Target: a density of 4.57 g/cm³ for GaAlN2 (P3m1), within 0.01 g/cm³. Setting: biaxial strain in the (0001) plane. Method: CHGNet 0.3.0 in the chgnet package. Calculations are available only at 0, +1.5, +3 and +4.5 %.

The search begins at 0 %, with a result of 4.64 g/cm³. The value so far is too high. Since stretching a crystal usually lowers its density, the next run uses +3 %. It gives 4.50 g/cm³. The last two runs suggest, by a straight line, about +1.5 %. The closest setting we can use is +1.5 %. It yields 4.57 g/cm³. The tolerance is met, and the search ends here.

The following table gives every run in sequence.

```
strain (%),density (g/cm³)
0,4.64
3,4.50
1.5,4.57
```